Finding the share of Br replaced by Cl at which CsPbBr3 (cubic perovskite) reaches a given band gap

Here it is shown how the share of Br replaced by Cl can be found at which the band gap of CsPbBr3 (cubic perovskite) equals 1.55 eV to within 0.02 eV. Each run is a calculation with LDA in the unnamed code. Runs are restricted to a fixed set of settings, namely 0, 33.3, 66.7 and 100 %.

The search is started at 0 %, where 1.18 eV is obtained. The search was started at an extreme setting, and the result came out too low. Only one direction is left open. With 66.7 %, the next run yields 1.24 eV. Since the last step was in the right direction but too short, the next run is made at 100 %, further along. It gives 1.54 eV. The target is therefore met within the tolerance, and the search ends here after three runs.

For reference, every run made so far is given below, in order.

```
share replaced (%)  band gap (eV)
0                            1.18
66.7                         1.24
100                          1.54
```